## Search among crystals of space group C2/m for a specified Debye temperature

Among 9 crystals of space group C2/m, a crystal with a Debye temperature of 689.1 K ± 7.0 K is sought. Candidates are calculated one after another using MACE at the MACE-MPA-0 level.

The table below lists the candidates together with their mean atomic mass, which is available beforehand.

```
candidate	mean atomic mass (u)
VW2Ge6	95
Ca2ScRuO6	32
CdPb3Se4	131
GaInCu2O4	47
ZrW5N6	91
ZrTi2N3	38
IrRu3O8	52
MgHf4Al6Au	91
Y2ScCu3O6	42
```

The choice of candidates is guided by earlier results for crystals of space group C2/m, in which a higher mean atomic mass mostly goes with a lower Debye temperature.

1. VW2Ge6 was calculated first and yielded 453.8 K.
2. To bring the value up, the next pick had a lower mean atomic mass. It was ZrTi2N3, whose mean atomic mass was 38 u, and the result was 688.0 K.

This is within the tolerance of the target, so this crystal is the one sought, and the search was ended after two runs.